**Selection from crystals of space group C222 that contain germanium by Young's modulus**

Which of 11 crystals of space group C222 that contain germanium has a Young's modulus of 262.8 GPa, within 3.0 GPa? Candidates are calculated one after another with PET-OMat-S in UPET.

Earlier calculations give the following values of mean nearest-neighbour distance for the candidates.

```
candidate     mean nearest-neighbour distance (Å)
TiNbSi3Ge                                  2.5771
Si8GeSnC10                                 1.9175
ZrTi2VSi6Ge2                               2.5814
TaNb2Ge6                                   2.6826
HfTa2Si4Ge2                                2.6054
TiVSi3Ge                                   2.5299
Hf2TaSi2Ge4                                2.6618
TaV2Ge6                                    2.6075
ZrHf3Si4Ge4                                2.6889
Zr2NbGe6                                   2.7242
Si2Ge3Sn                                   2.4759
```

Among crystals of space group C222 that contain germanium, a larger mean nearest-neighbour distance has mostly been found together with a lower Young's modulus in earlier calculations, and the search is guided accordingly.

1. First, TaNb2Ge6 is calculated. Its Young's modulus is 229.2 GPa.
2. Since the value is too low, TiNbSi3Ge is calculated next for its smaller mean nearest-neighbour distance of 2.5771 Å. The result is 263.1 GPa.

The search among the crystals ends here, since this one fulfils the condition.